The task is to bring the mean nearest-neighbour distance of CuPt (R-3m) to 2.6082 Å, within 0.0020 Å, by changing the pressure. Each run is a PET-OMAD-S calculation in UPET 0.3.1. Only a fixed set of settings can be used. These are 0, 3, 6, 9 and 12 GPa.

Our first calculation is at 0 GPa. It yields 2.6340 Å.

The last run gives a value that is too high. The next setting follows from the fact that pressure usually brings the atoms closer together. It is 6 GPa, and it gives 2.6083 Å. This meets the target. The search is over after two runs.